Finding the right share of As replaced by Sb for a chosen density in AlInAsP (Pm)

We look for the share of As replaced by Sb that gives AlInAsP (Pm) a density of 4.06 g/cm³, within 0.01 g/cm³. Each run is a PBE calculation in SIESTA 5.4.2. Runs were possible at a fixed set of settings only. These were 0, 25, 50, 75 and 100 %.

A first calculation at 100 % gives 4.28 g/cm³.

A value that is too high at an end of the range leaves just one direction to go. So the search moves to 50 %. This run gives 4.18 g/cm³.

The change helped but fell short. A run further along, at 0 %, gives 4.06 g/cm³.

Done. At 0 %, we get 4.06 g/cm³. In total, the search needed three runs.

Below is a list of every run, from first to last.

```
share replaced (%)	density (g/cm³)
100	4.28
50	4.18
0	4.06
```